Picking one of the crystals that contain sulfur by its minimum direct gap

I searched 14 crystals that contain sulfur for one with a minimum direct gap of 3.65 eV, allowing 0.10 eV either way. The minimum direct gap of each candidate came from a separate GLLB-SC calculation in GPAW 26.7.0. The structures were not relaxed with the same method. That step had been done with PBE beforehand.

The mean atomic mass of every candidate was known beforehand. Here it is:

| candidate | mean atomic mass (u) |
|---|---|
| HfSnPb2S6 (Pmm2) | 90.4 |
| MgHg2SeS2 (P3m1) | 94.8 |
| HfS2 (P2_1/c) | 80.9 |
| Ag5PS4Cl2 (Amm2) | 64.1 |
| CdPbSeS (P3m1) | 107.7 |
| Zn3Hg3TeSe3S2 (P31m) | 102.2 |
| MgPb2SeS2 (Imm2) | 97.0 |
| KLi2PS4 (I-42m) | 26.5 |
| InS (Pnnm) | 73.4 |
| PtSn3S8 (R-3m) | 67.3 |
| TaCu3S4 (P-43m) | 62.5 |
| Mg8SeS7 (P3m1) | 31.1 |
| HfSnS4 (Imma) | 70.9 |
| Mg2Zn3Hg3S8 (P3m1) | 68.9 |

The choice is guided by earlier results for crystals that contain sulfur: in those, a higher mean atomic mass mostly came with a smaller minimum direct gap.

I started with PtSn3S8, which gives 2.02 eV. That is too low, so the next candidate should have a lower mean atomic mass: Mg8SeS7, with a mean atomic mass of 31.1 u. It gives 5.06 eV. The value is too high. Going to a higher mean atomic mass leads to TaCu3S4 at 62.5 u, which gives 3.60 eV. This crystal is the answer, since its result is within the tolerance of the target.